# Finding the biaxial strain in the (001) plane that gives ZrSi3O8 (P-4m2) a chosen effective electron mass

Here we look for the biaxial strain in the (001) plane at which the effective electron mass of ZrSi3O8 (P-4m2) equals 0.681 mₑ, within 0.007 mₑ, based on PBEsol calculations in VASP 6.6.1. Runs are available only at the following settings: -3, -1.5, 0, +1.5 and +3 %.

Starting at 0 %, the calculation gives 0.735 mₑ. That is too high. One run does not show which way to go, so a second run follows at +1.5 %. It gives 0.702 mₑ.

From a straight line through the two latest results, the target should be reached at roughly +2.5 %. At +3 %, the nearest setting available, the result is 0.676 mₑ. That is within the tolerance of the target, so the search ends after three runs in total.